The density of Ni6AuHg (P-6m2) should reach 12.09 g/cm³, within 0.01 g/cm³. The biaxial strain in the (11-20) plane needed for this is found from PET-OMat-S calculations in UPET. Calculations are available only at the following settings: 0, +0.75, +1.5 and +2.25 %.

Starting at +0.75 %, the value comes out as 12.02 g/cm³.

Because stretching a crystal usually lowers its density and the value so far is too low, 0 % is the setting to try next. It gives 12.09 g/cm³. With this value inside the tolerance, the search is complete after two runs.